Using VASP with G0W0@r2SCAN, I looked for the biaxial strain in the (001) plane at which the minimum direct gap of FeC5O5 (C2/c) came to 6.440 eV, allowing a deviation of 0.005 eV. All structures had been relaxed with HSE06+D3 first, and the calculations here were done on those. Runs were possible at -2, -1, 0, +1 and +2 % and at no other settings.

The starting point was -2 %, and the run there gave 6.347 eV. The result from the first run, made at an end setting, was too low. Because no setting existed past that end, the search could only continue in one direction, and -1 % gave 6.374 eV. The last two runs, joined by a straight line, pointed to about +1.4 %. The closest setting I could use was +1 %, and it gave 6.414 eV. Drawing a straight line through the last two results put the target at roughly +2.3 %, so I ran the closest available setting, +2 %. It gave 6.439 eV. The result was within the tolerance, which ended the search after four runs.